This section looks for the biaxial strain in the (0001) plane at which the mean nearest-neighbour distance of Pb2SeS (R-3m) comes to 3.0419 Å (to within 0.0030 Å). The calculations use PBE in Quantum ESPRESSO 7.5. The choice of settings is limited to 0, +1.5, +3 and +4.5 %, and no further values can be calculated.

We begin at +1.5 %, which gives 3.0504 Å. The current value is too high. It is known that stretching a crystal usually moves its atoms apart, so the appropriate next step is 0 %, for which the value is 3.0346 Å. The search ends without a setting that fits. Between 0 % and +1.5 %, which sit next to each other among the available settings, the results bracket 3.0419 Å but both miss the tolerance. The nearer one is 0 %, giving 3.0346 Å, and a straight-line estimate places the target at about +0.7 %.